The pressure at which the mean nearest-neighbour distance of Ga3InSe2S2 (P3m1) reaches 2.4423 Å, within 0.0030 Å, was determined from PBE+D3(BJ) calculations performed with VASP 6.6.1. The available settings are restricted to 0, 1.5, 3 and 6 GPa.

A first run at 3 GPa gave 2.4279 Å. The value obtained so far was too low. Since pressure usually brings the atoms closer together, the search moved to 1.5 GPa, which gave 2.4411 Å. This result agrees with the target within the tolerance, so that no further runs were required.